## Locating a crystal with a chosen band gap among crystals that contain sulfur

Among 13 crystals that contain sulfur, we seek one whose band gap equals 1.50 eV within 0.06 eV. The band gap is computed with HSE06@PBE in GPAW, for a single candidate per run. Before these calculations, all structures were relaxed with PBE+D3(BJ). Before the search, the mean atomic mass of each candidate is available. The values are these:

| candidate | mean atomic mass (u) |
|---|---|
| Ga3In9TeSe6S5 (P31m) | 83.5 |
| Sn3Se2S4 (P3m1) | 71.4 |
| Zr2Se3S (P3m1) | 75.2 |
| GaSBr (Pmmn) | 60.6 |
| Ga6TeSe2S3 (Cm) | 66.7 |
| Sb4Se3S3 (Pmc2_1) | 82.0 |
| AlGa4In3S8 (P3m1) | 56.7 |
| WMo3S8 (P6_3/mmc) | 60.7 |
| Al2Ga4Tl6Se9S3 (Cm) | 98.6 |
| Mo4Se7S (Pm) | 80.7 |
| Mo4Te3S5 (Cm) | 77.2 |
| Hf2Se3S3 (Pm) | 86.3 |
| Bi4Se3S3 (C2/m) | 116.9 |

Previous results for crystals that contain sulfur suggest a rule we can use here: a higher mean atomic mass mostly comes with a smaller band gap. We pick candidates accordingly.

Run 1: Hf2Se3S3, which gives 0.65 eV. Since we are below the target, we move to a lower mean atomic mass. AlGa4In3S8, at 56.7 u, gives 2.03 eV. A straight line through the two latest points gives a mean atomic mass of about 68.1 u. The nearest candidate left is Ga6TeSe2S3 (66.7 u), which gives 1.68 eV. From a linear estimate through the two most recent results, the target should lie at a mean atomic mass of about 71.8 u. The next candidate is Sn3Se2S4, with 71.4 u, and it gives 1.46 eV. Hence this crystal is the one we set out to find, and the search ends.